Searching crystals that contain aluminium for a target longitudinal speed of sound

We have 13 crystals that contain aluminium and want one whose longitudinal speed of sound is 5.385 km/s, give or take 0.200 km/s. We calculate the longitudinal speed of sound for one candidate after another with PET-OMat-S+D3(BJ) in UPET. Here is the mean atomic mass for all the candidates, known before we begin:

```
candidate            mean atomic mass (u)
ScAlGaN3 (Imm2)                     30.61
AlGaInN3 (C2/m)                     42.26
Al4AsP3 (Amm2)                      34.47
Al3B2SbAs4 (Cm)                     52.40
Al2AsP (Pm)                         39.96
Al2Ga2In2Sb5As (Pm)                 92.23
GaAlSb2 (Cm)                        85.06
Al4P3N (Amm2)                       26.86
InAlN2 (P3m1)                       42.45
Al3In3As2P4 (Cm)                    58.26
AlGa4Sb5 (R3m)                      91.47
Al3CuP2Se2 (P-4m2)                  45.55
MgZn2Al3Sb3Te3 (Cm)                 82.01
```

If we look at earlier results for crystals that contain aluminium, a higher mean atomic mass mostly comes with a lower longitudinal speed of sound. We choose the next candidate with that in mind.

We begin with InAlN2 and get 6.954 km/s. That is too high, so we pick a crystal with a higher mean atomic mass: Al3In3As2P4, at 58.26 u, which gives 5.366 km/s. So this is the crystal we are looking for, and we stop after two runs.